The aim is to find the isotropic strain for which PbTe (rock salt) has a volume per atom of 34.5 Å³, with a tolerance of 0.2 Å³. Each run is a calculation with r2SCAN in the unnamed code. Results can be looked up for the settings -3, -2.5, -2, -1.5, -1, -0.5 and 0 %, but not for any intermediate setting.

The search begins with a run at −2 %. The result is 32.8 Å³. We know that a stretched lattice has more volume per atom. With the value too low, the next run uses −1 % and gives 33.8 Å³.

Drawing a straight line through the last two results, we expect the target at about −0.30 %. The run at −0.5 %, the nearest setting we can use, gives 34.4 Å³. That is close enough to the target of 34.5 Å³, and the search ends after three runs.